The task is to find the thickness of a film with (0001) faces at which Lu (hcp) has a mean nearest-neighbour distance of 3.2971 Å. A deviation of 0.0008 Å is allowed. Each run uses PBEsol in the unnamed code. The calculations can be done only at 8, 10.7, 13.4 and 16.1 Å.

We start at 13.4 Å. The result is 3.3096 Å.

The value is too high. To find the direction, we try 16.1 Å. This gives 3.3137 Å.

The result drifted from the target. So we turn around and run at 8 Å. It gives 3.2971 Å.

The result agrees with 3.2971 Å within the tolerance. The search ends after three runs.